At which share of Ag replaced by K does the lattice parameter a of AgCl (rock salt) reach 5.8263 Å, within 0.0400 Å? We answer this with PET-OMAD-S calculations in UPET. We can run calculations only at 0, 25, 50, 75 and 100 %.

The search begins at 75 %, with a result of 6.0153 Å. The value lies above the target. A single run gives no direction, so we try 25 % next and obtain 5.6208 Å. A straight line through the last two runs reaches the target at about 51 %. The nearest available setting is 50 %, which gives 5.8129 Å. The result matches the target of 5.8263 Å within the tolerance, and the search stops after three runs.